For CdTe (zinc blende), which share of Te replaced by Se brings the mean nearest-neighbour distance to 2.6403 Å, within 0.0100 Å? Each trial is a bond-order calculation in LAMMPS 22 Jul 2025. The available settings are 0, 25, 50, 75 and 100 %. There are no runs at any other setting.

Starting point: 100 %, which gives 2.6171 Å. We started at one end of the settings and landed too low. So the search continues on the only side left, with 75 %, giving 2.6467 Å. That is within the tolerance, so the search stops here.